To find the biaxial strain in the (001) plane at which GeSiC2 (P-4m2) has a band gap of 1.362 eV (within 0.010 eV), I ran a series of PBE+D3 calculations with PySCF. The geometries used here come from an earlier relaxation with PBE. Only -2.25, -1.5, -0.75 and 0 % are available as settings for the runs.

Starting at 0 %, the calculation yields 1.593 eV.

The first run used the setting at the very end of the range, and its result was too high, so the search continued with the settings on the only side left, beginning with −0.75 %. It gave 1.520 eV.

From a straight line through the last two runs, the target should be met at around −2.37 %. The closest setting is −2.25 %, and it gives 1.364 eV.

That meets the target within the tolerance, so we can stop here.